This section determines the biaxial strain in the (001) plane at which the maximum zone-centre phonon frequency without LO shift of Ca2H2BrCl (P4mm) equals 1058 cm⁻¹ to within 2 cm⁻¹, using PBE+D3(BJ) calculations in VASP 6.6.1. The set of settings at which runs are possible is limited to -3, -2, -1 and 0 %.

At 0 %, the first calculation yields 1030 cm⁻¹. The search began at an extreme of the available settings. The value obtained there was too low, which leaves only settings on one side. Of these, -2 % is taken next and gives 1058 cm⁻¹. The result is within the tolerance, so the search is complete after two runs.